Goal: among 12 crystals of space group I4/mmm, find one whose effective hole mass is 0.9 mₑ, allowing 0.1 mₑ either way. We run PBE in Quantum ESPRESSO for one candidate at a time. For each candidate, the minimum direct gap is already known from earlier calculations:

| candidate | minimum direct gap (eV) |
|---|---|
| Y2InN3 | 0.85 |
| Sc2SeO2 | 2.00 |
| Sr2TiO4 | 2.16 |
| Ta2PbAs2O9 | 1.93 |
| Sr3Hf2O7 | 3.93 |
| Mg5Zn2O7 | 3.22 |
| K5Br4Cl | 4.40 |
| Pb3SeS2 | 0.44 |
| Ca3Br4F2 | 4.05 |
| BaO2 | 2.34 |
| Sr3Ti2O7 | 2.21 |
| SiPb2O4 | 2.13 |

Among crystals of space group I4/mmm, a larger minimum direct gap has mostly gone together with a larger effective hole mass in earlier results, which helps guide the choice here. We start with K5Br4Cl, which gives 1.7 mₑ. The result is above the target, so we move to a smaller minimum direct gap and try Mg5Zn2O7, at 3.22 eV. It gives 0.9 mₑ. This is close enough to the target of 0.9 mₑ, so the search ends with this crystal after two runs.